The target was a volume per atom of 13.56 Å³, within 0.50 Å³, among 11 crystals of three elements. Each candidate was calculated separately with CHGNet 0.3.0 in the chgnet package.

For all candidates, the mean atomic mass had been known in advance:

| candidate | structure | mean atomic mass (u) |
|---|---|---|
| CdGeP2 | I-42d | 61.7 |
| Sc3AlN4 | R-3m | 27.2 |
| HfTiSi2 | Pmc2_1 | 70.6 |
| ZrCr3N4 | Cmmm | 37.9 |
| InAlN2 | P3m1 | 42.5 |
| ZrSi3O8 | Pm | 25.3 |
| LuTaO4 | C2/c | 70.0 |
| Cs2NiF6 | Fm-3m | 48.7 |
| YAgO2 | P6_3/mmc | 57.2 |
| SrCuO2 | Cmcm | 45.8 |
| LiAuSn2 | P-3m1 | 110.3 |

Since earlier results for crystals of three elements had mostly paired a higher mean atomic mass with a larger volume per atom, this relation was used to pick the next candidate.

The first candidate, HfTiSi2, gave a volume per atom of 16.16 Å³.

The value lay above the target. YAgO2, with a lower mean atomic mass of 57.2 u, was calculated next and gave 17.05 Å³.

Contrary to the rule of thumb, YAgO2 gave a result further from the target. The mean atomic mass evidently did not decide everything, and the search continued. Since the value was above the target, the search moved to a lower mean atomic mass with ZrCr3N4, at 37.9 u, which gave 9.68 Å³.

From the last two results, a straight line gave a mean atomic mass of roughly 48.1 u for the target. Cs2NiF6, with 48.7 u, was nearest among those left and gave 20.52 Å³.

The linear estimate from the last two results pointed to a mean atomic mass of about 41.8 u, and InAlN2, whose mean atomic mass was 42.5 u, came closest of the remaining crystals. It gave 13.27 Å³.

This crystal met the tolerance, and the search stopped after five runs.